The goal is a minimum direct gap of 1.039 eV, within 0.003 eV, for GaInCu2O4 (P-3m1), and the setting we vary is the biaxial strain in the (0001) plane. All runs use PBEsol in Quantum ESPRESSO. The settings open to us are -2.4, -1.2, 0, +1.2 and +2.4 %, and no runs are possible in between.

A first run at 0 % comes out at 1.013 eV. The value is too low, and one run cannot show which direction helps, so we add a run at +2.4 %, giving 0.940 eV. A linear estimate based on the last two runs suggests about -0.9 %, so the next run is at -1.2 %, which comes out at 1.033 eV.

That moved in the right direction without reaching the target, so we continue to -2.4 % and get 1.041 eV. With that, the result sits within the tolerance of the target, and the search closes after four runs. If we interpolate between the runs, the value would be exactly 1.039 eV at roughly -2.10 %.